Screening crystals that contain oxygen to match a target maximum zone-centre phonon frequency without LO shift

In this example we had 8 crystals that contain oxygen and wanted to find one with a maximum zone-centre phonon frequency without LO shift of 447.6 cm⁻¹, within 20.0 cm⁻¹. We calculated the maximum zone-centre phonon frequency without LO shift with PBE in VASP 6.6.1, one candidate at a time. The following table shows the mean nearest-neighbour distance for each candidate, taken from earlier calculations.

| candidate | mean nearest-neighbour distance (Å) |
|---|---|
| YGaO3 (P6_3/mmc) | 2.01 |
| ScTaSn2O6 (Pmm2) | 2.01 |
| CdO (zinc blende) | 2.23 |
| MgHfO3 (R3c) | 2.04 |
| TaCdO3 (cubic perovskite) | 2.18 |
| Li2TaAsO6 (R-3) | 1.90 |
| K2TaVO6 (Fm-3m) | 2.10 |
| HfPbO4 (Cmmm) | 2.11 |

Among crystals that contain oxygen, a larger mean nearest-neighbour distance had mostly gone together with a lower maximum zone-centre phonon frequency without LO shift in earlier results. This pattern helped us decide which candidate to try.

The first candidate was K2TaVO6, and its maximum zone-centre phonon frequency without LO shift came out as 830.7 cm⁻¹. We were above the target. Following the rule of thumb, we tried CdO, whose mean nearest-neighbour distance of 2.23 Å is larger. The result was 315.1 cm⁻¹. A straight line through the last two results gave about 2.20 Å for the mean nearest-neighbour distance we needed. The closest candidate still available was TaCdO3, at 2.18 Å, and it gave 516.9 cm⁻¹. At this point the search stopped without a match. Based on the results so far and the rule that guided the search, the crystal we wanted should have had a mean nearest-neighbour distance between 2.18 Å and 2.23 Å, but none of the untried candidates fell in that range. The closest result came from TaCdO3, with 516.9 cm⁻¹.